## Finding the biaxial strain in the (001) plane that gives Ba2HfTiO6 (P4mm) a set strain normal to the plane

We look for the biaxial strain in the (001) plane that brings the strain normal to the plane of Ba2HfTiO6 (P4mm) to -1.870 %, to within 0.200 %, with PBEsol calculations run in GPAW 26.7.0. Calculations are limited to the settings -3, -1.5, +1.5 and +3 %.

A first calculation at -3 % yields 2.619 %. The value so far is too high. Since a crystal that is stretched in a plane usually gets thinner across it, the next setting is +1.5 %, which gives -0.990 %. From a straight line through the last two points, the target lies at about +2.6 %. At +3 %, the nearest available setting, the run gives -1.852 %. The result is close enough to -1.870 %, and the search ends here.